Screening crystals that contain aluminium for a target minimum direct gap

This workflow searches 14 crystals that contain aluminium for a minimum direct gap of 0.636 eV, accepting results within 0.100 eV. Each candidate is calculated in turn with rev-vdW-DF2 in CP2K. The candidates and their volume per atom, as found in earlier calculations, are as follows.

```
candidate           volume per atom (Å³)
AlIn2As2P (Imm2)                  26.233
AlAs (zinc blende)                23.492
LiAlO2 (R-3m)                      8.191
SrAlGaS4 (P4/nbm)                 23.714
LuYAl2O6 (Fm-3m)                   9.980
Al5InSb6 (P3m1)                   31.253
YScAl4N6 (Cm)                     12.137
Al3SbAsP (P3m1)                   24.549
AlPS4 (P-42c)                     24.115
Al4Bi2SbP (Pmm2)                  29.098
AlIn4P5 (R3m)                     25.265
Al2SeS (P-6m2)                    23.487
Al2Ga3InN6 (P31m)                 11.978
AlInP2 (R3m)                      23.450
```

For crystals that contain aluminium, earlier calculations indicate that a smaller minimum direct gap mostly accompanies a larger volume per atom. The candidates are ranked accordingly.

We begin with Al5InSb6, which gives 0.533 eV. Since the value is too low, Al4Bi2SbP is tried next because of its smaller volume per atom of 29.098 Å³. Its result is 0.246 eV. The result for Al4Bi2SbP moved away from the target, contrary to the rule of thumb, so the volume per atom does not determine the outcome on its own. The search continues. Since the value is too low, AlIn2As2P is tried next because of its smaller volume per atom of 26.233 Å³. Its result is 0.276 eV. As the value falls short of the target, a crystal with a smaller volume per atom is chosen next. This is Al3SbAsP, at 24.549 Å³, and the result is 0.604 eV. With this result inside the tolerance, the crystal sought has been found.